### Finding a crystal with a wanted mean nearest-neighbour distance among crystals of space group I-42m

Which of 16 crystals of space group I-42m has a mean nearest-neighbour distance of 2.6544 Å, within 0.0300 Å? To find out, I calculated the mean nearest-neighbour distance of the candidates one at a time with SevenNet-l3i5 in SevenNet. For all candidates the mean atomic mass was already available, as follows:

```
candidate   mean atomic mass (u)
Ag2AuAsO4                  68.95
LaLuAl2O6                  46.38
Zn4TeSe2S                  72.39
CaSc2ZrO6                  31.72
AlIn3P4                    61.92
AlGa3Sb4                   90.40
LaLuGa2O6                  54.93
BaSrZr2O6                  50.34
NaLaHf2O6                  61.49
BaZrAl2Se6                 75.63
LaSc2BiO6                  53.38
FeCu2GeSe4                 71.43
La2ZrPbO6                  67.22
BaSc2ZrO6                  41.45
KLaTi2O6                   36.97
LaLuIn2O6                  63.95
```

To choose the next candidate, I relied on earlier results for crystals of space group I-42m: those with a higher mean atomic mass mostly show a larger mean nearest-neighbour distance. The first candidate was CaSc2ZrO6, for which the mean nearest-neighbour distance came out as 2.1323 Å. To bring the value up, the next crystal needed a higher mean atomic mass. I took Ag2AuAsO4, with 68.95 u, and the result was 2.0071 Å. This went against the rule of thumb: with Ag2AuAsO4, the value moved further from the target. Evidently the mean atomic mass is not the only factor, and I continued. As the value was too low, I moved to AlGa3Sb4, whose mean atomic mass of 90.40 u is higher. It gave 2.6794 Å. This is the crystal sought. The search took three runs in total.